This section searches 13 crystals that contain copper for a bulk modulus of 77.9 GPa, with a tolerance of 3.0 GPa. The bulk modulus is calculated for each candidate in turn, with PET-MAD-S 1.6 in UPET.

The candidates and their formation energy, as found in earlier calculations, are as follows.

| candidate | structure | formation energy (eV/atom) |
|---|---|---|
| Al8Cu3Ru | C222 | -0.238 |
| CaZn2Cu3 | Cmmm | -0.225 |
| ZnCu2SnSe2S2 | C2 | -0.535 |
| Ti3Cu4W | I4mm | -0.037 |
| Cu4GeSnTe6 | Cm | -0.150 |
| InCuSn2P4 | I-4 | -0.184 |
| NaCuI2 | P4/mmm | -0.762 |
| InCuAgAu | P4/mmm | -0.034 |
| CuAg2Sn | Pmn2_1 | 0.086 |
| CdCuAg | Imma | 0.062 |
| Ga2CuPS2 | I-4m2 | -0.650 |
| Cu4AuSn | F-43m | 0.039 |
| ScCuTe2 | I-42d | -0.761 |

In earlier results for crystals that contain copper, formation energy and bulk modulus have mostly risen together, a higher formation energy going with a higher bulk modulus. This helps decide which candidate to try. The calculation for CaZn2Cu3, the first candidate, gives 82.3 GPa. Since the value is too high, the search turns to a lower formation energy, choosing Al8Cu3Ru (-0.238 eV/atom). It gives 111.7 GPa. The result for Al8Cu3Ru does not follow the rule of thumb and lies further from the target. Other factors besides the formation energy play a part, and the search goes on. Since the value is too high, the search turns to a lower formation energy, choosing Ga2CuPS2 (-0.650 eV/atom). It gives 76.8 GPa. Since the value is within the tolerance, this crystal is the answer, and no further crystals need to be checked.